This entry tracks a search over pressure for Ni3Sn4 (C2/m). The target is a lattice parameter c of 5.14 Å within 0.01 Å, and each run uses r2SCAN in the unnamed plane-wave code. Of all possible settings, only 0, 5, 10, 15 and 20 GPa can be used in a run.

At 15 GPa, the first calculation returns 5.05 Å. With the value too low and the fact that pressure usually shortens the lattice parameters, 5 GPa is the next setting to run. It yields 5.14 Å. This meets the tolerance. Search finished.